Find the biaxial strain in the (001) plane for which the density of In8As5P3 (Pm) is 5.19 g/cm³, to within 0.01 g/cm³. The density comes from GFN1-xTB calculations in tblite 0.8.0. The available settings are -2, -1, 0, +1 and +2 %. There are no runs at any other setting.

The first run is at -2 % and gives 5.36 g/cm³. We know that stretching a crystal usually lowers its density. With the current value too high, that points to -1 %, and the run there gives 5.30 g/cm³.

A linear estimate from the last two runs gives about +0.8 %. The closest available setting is +1 %, and it gives 5.19 g/cm³. That meets the target of 5.19 g/cm³ within the tolerance, which ends the search.